Among 9 crystals that contain selenium, one with a band gap of 1.68 eV ± 0.07 eV is sought. Each candidate is calculated in turn, using PBEsol+D3(BJ) in Quantum ESPRESSO. Before these calculations, all structures had been relaxed with PBE.

Candidates and their known mean atomic mass:

```
candidate          mean atomic mass (u)
Mg3Zn3Se5S (Cm)                   58.00
Mg2SeS (P4/mmm)                   39.91
CuSeS (Pca2_1)                    58.19
Cd2SeS (R3m)                      83.96
ZnCdTeSe (P3m1)                   96.09
In2CuAgSe4 (Aem2)                 89.62
In2CuAgSe4 (Ama2)                 89.62
Zn3CdSe4 (P-43m)                  78.05
LiGaSeS (P3m1)                    46.92
```

The choice relies on earlier results for crystals that contain selenium: where the mean atomic mass is higher, the band gap is mostly smaller.

1. Cd2SeS is calculated first: 0.47 eV.
2. Below target. LiGaSeS, whose mean atomic mass is lower at 46.92 u, gives 0.79 eV.
3. The value is too low. Mg2SeS, with a lower mean atomic mass of 39.91 u, comes next and gives 2.07 eV.

The search ended without a match. The results so far and the search rule place the wanted mean atomic mass between 39.91 u and 46.92 u. No untried candidate falls in that range. The closest result was for Mg2SeS, at 2.07 eV.